At which strain along [100] under uniaxial stress does the maximum zone-centre phonon frequency without LO shift of OsP2 (Pnnm) reach 540.5 cm⁻¹, within 0.6 cm⁻¹? We answer this with r2SCAN calculations in the unnamed plane-wave code. No setting other than -2, -1, 0, +1 and +2 % can be sampled.

The search begins at 0 %, with a result of 537.7 cm⁻¹. The value is too low. To learn which way to move, a second run at +2 % is made, giving 531.5 cm⁻¹. The last two results, joined by a straight line, meet the target at roughly -0.9 %. At -1 %, the nearest setting, the calculation yields 540.6 cm⁻¹. This value falls inside the tolerance, which concludes the search.